**A screen of crystals of space group R3m that contain oxygen by Young's modulus**

Which of 10 crystals of space group R3m that contain oxygen has a Young's modulus of 112.76 GPa, within 7.00 GPa? The Young's modulus was calculated for one candidate at a time with PET-OMAD-S in UPET. Earlier calculations provide the volume per atom for every candidate, as given in the following table.

\begin{tabular}{lr}
\hline
candidate & volume per atom (Å³) \\
\hline
NbVCO & 10.06 \\
MgZnO2 & 11.87 \\
BaTiO3 & 12.78 \\
ScVNO & 9.68 \\
Sr3VPO8 & 13.24 \\
Rb2IBrO6 & 18.12 \\
RbBrO3 & 17.76 \\
KBrO3 & 16.81 \\
RbIO3 & 17.81 \\
ZnCdO2 & 13.81 \\
\hline
\end{tabular}

In earlier results for crystals of space group R3m that contain oxygen, crystals with a larger volume per atom have mostly shown a lower Young's modulus. This observation is used to choose among the candidates. Starting with RbIO3, the result is 43.20 GPa. The next candidate is KBrO3, selected for its smaller volume per atom of 16.81 Å³, since the previous value was too low. Its result is 34.12 GPa. Against the rule of thumb, KBrO3 takes the result further from the target. This indicates that the volume per atom does not account for everything, and the search is continued. To raise the result, a candidate with a smaller volume per atom is needed. Sr3VPO8, at 13.24 Å³, gives 107.64 GPa. This is the crystal that was looked for, and the search concludes after three runs.